Among 11 crystals of space group Imm2, which one has a maximum zone-centre phonon frequency without LO shift equal to 272.40 cm⁻¹, to within 20.00 cm⁻¹? We answer this by calculating the maximum zone-centre phonon frequency without LO shift of candidates in turn, using MACE-MPA-0 in MACE 0.3.16.

We begin with the mean nearest-neighbour distance of each candidate, known from previous calculations and set out below.

| candidate | mean nearest-neighbour distance (Å) |
|---|---|
| YAl3InN5 | 2.103 |
| AlIn2SbP2 | 2.548 |
| HfTiNbO6 | 2.139 |
| ScTaV2Re2 | 2.704 |
| VSi4SnC4 | 1.992 |
| TaNbWC3 | 2.199 |
| In3BiAsP | 2.697 |
| ZrAl2PbO6 | 1.988 |
| BaSrHf2O6 | 2.210 |
| TaVP2 | 2.424 |
| Al3CoCu3 | 2.502 |

In earlier results for crystals of space group Imm2, those with a larger mean nearest-neighbour distance have mostly had a lower maximum zone-centre phonon frequency without LO shift, so we choose candidates with this in mind.

Take Al3CoCu3 first. Its calculated maximum zone-centre phonon frequency without LO shift is 325.67 cm⁻¹.

The result is above the target. The next candidate should have a larger mean nearest-neighbour distance, and In3BiAsP, at 2.697 Å, gives 272.10 cm⁻¹.

With this result we have found the crystal sought, and the search ends.